Among 10 crystals of space group Pmm2, I want the one whose minimum direct gap comes to 0.757 eV within 0.090 eV. The minimum direct gap is calculated with r2SCAN+D3(BJ) in VASP, candidate by candidate. From earlier calculations I already have the volume per atom of each candidate:

```
candidate   volume per atom (Å³)
AlGaIn2As4                  25.1
AlInSbAs                    28.3
AlBN2                       11.6
ZnSn7O8                     17.2
Si3GeC4                     10.6
AlB3AsN3                    11.9
AlB3As4                     20.2
AlB7As8                     19.2
AlB3N4                      10.3
Si3SnC4                     11.5
```

For crystals of space group Pmm2, earlier results suggest that the minimum direct gap is mostly smaller where the volume per atom is larger. I pick candidates on that basis. The first crystal I calculate is AlB3AsN3, with a minimum direct gap of 1.153 eV. Too high, so next a crystal with a larger volume per atom: AlB7As8, at 19.2 Å³. It gives 0.727 eV. This is the crystal I was looking for, and the search ends after two runs.